For Ga3InSe3S (P3m1), the biaxial strain in the (0001) plane is varied until the minimum direct gap comes to 1.05 eV within 0.04 eV. Method: LDA, program: CP2K. Prior to these calculations, all structures had been relaxed with PBE+D3(BJ). Only the settings -2.4, -1.2, 0 and +1.2 % are available for calculation.

The search begins at 0 %, which gives 0.54 eV. This is too low. The direction is not known from one run, so a second run is made at +1.2 %. It gives 0.30 eV. By a straight line through the two latest results, the target lies at about −2.5 %. The run at −2.4 %, nearest to it, gives 1.05 eV. The value is within the tolerance, and the search was stopped here, after three runs.

The runs described above are tabulated below in order of execution.

| strain (%) | minimum direct gap (eV) |
|---|---|
| 0 | 0.54 |
| 1.2 | 0.30 |
| −2.4 | 1.05 |